Picking one of the crystals of space group Ibam by its density

In this exercise we look among 12 crystals of space group Ibam for one with a density of 15.6 g/cm³, within 0.3 g/cm³. The density is calculated for one candidate at a time with r2SCAN in the unnamed code. The following table shows the known mean atomic mass of all candidates.

| candidate | mean atomic mass (u) |
|---|---|
| Lu2Ru3Si5 | 79.4 |
| K2TiAs2 | 55.2 |
| Ti | 47.9 |
| Mo | 96.0 |
| Lu2Co3Si5 | 66.7 |
| ZnSiO3 | 28.3 |
| Lu2Ni3Si5 | 66.6 |
| YB3O6 | 21.7 |
| Lu2Fe3Si5 | 65.8 |
| Cs2MnS2 | 77.0 |
| K2NaAlAs2 | 46.3 |
| Ta8Ni3Pt | 151.6 |

For crystals of space group Ibam, earlier results suggest that a higher mean atomic mass mostly goes with a higher density. This trend helps us decide which candidate to try next.

The calculation for Mo, our first candidate, yields 10.0 g/cm³. That falls short of the target, so we move to Ta8Ni3Pt, which has a higher mean atomic mass of 151.6 u. The calculation gives 15.7 g/cm³. This crystal is therefore the one we were looking for, and the search ends here.